## Which pressure gives MgSiO3 (R-3) the wanted elastic constant C33

To find the pressure at which MgSiO3 (R-3) has an elastic constant C33 of 382 GPa (within 3 GPa), I ran PET-OMAD-S calculations in UPET 0.3.1. The set of possible settings is fixed: 0, 3, 6, 9 and 12 GPa.

Starting at 3 GPa, the result is 365 GPa.

The result lies below the target, so a second point is needed to find the direction. At 0 GPa the value is 347 GPa.

Linearly, the last two runs point to about 5.8 GPa. The nearest setting is 6 GPa, and the calculation there gives 382 GPa.

This is close enough to 382 GPa, and the search ends after three runs.

All runs mentioned so far are collected below in the order they were run.

| pressure (GPa) | C33 (GPa) |
|---|---|
| 3 | 365 |
| 0 | 347 |
| 6 | 382 |